**Adjustment of pressure to set the mean nearest-neighbour distance of SrHfAl2O6 (P4/mmm)**

At which pressure does the mean nearest-neighbour distance of SrHfAl2O6 (P4/mmm) come to 1.9735 Å, within 0.0020 Å? Runs with PET-OMAD-S in UPET were made to find out. The set of settings was fixed in advance at 0, 5, 10 and 15 GPa, so runs could be made at these values only.

The run at 15 GPa came first and gave 1.9358 Å. Because pressure usually brings the atoms closer together and the value so far was too low, the setting 10 GPa was tried next. It gave 1.9472 Å. The last two runs, joined by a straight line, met the target near -1.5 GPa. The next run used 0 GPa, as near as was available, and gave 1.9734 Å. With this the target was reached within the tolerance. The search took three runs in total.